### Searching crystals of space group R3m that contain phosphorus for a target band gap

Among 11 crystals of space group R3m that contain phosphorus, we look for a band gap of 0.36 eV, with a tolerance of 0.06 eV. The band gap is calculated with PBE+D3 in CP2K 2026.2, one crystal after another. Before these calculations, all structures had been relaxed with PBE.

We already know the mean atomic mass of all candidates. It is listed here.

```
candidate,mean atomic mass (u)
Al4GaP5,33.3
Al4AsP3,34.5
Mg2PBr,39.9
Al2Ga3As3P2,55.0
ZnSiAsP,49.8
GaIn4P5,68.4
GaInP2,61.6
Ga4SbAsP2,67.2
Ga2In2AsP3,67.1
Li2ZnCdP2,42.3
CdSnSbP,96.0
```

Earlier results for crystals of space group R3m that contain phosphorus show that those with a higher mean atomic mass mostly have a smaller band gap. This guides the choice of candidates. The first candidate is Al4AsP3, and its band gap comes out as 1.39 eV. Too high, so we pick a higher mean atomic mass. For GaIn4P5, with 68.4 u, we get 0.34 eV. This crystal meets the target of 0.36 eV, so the search stops after two runs.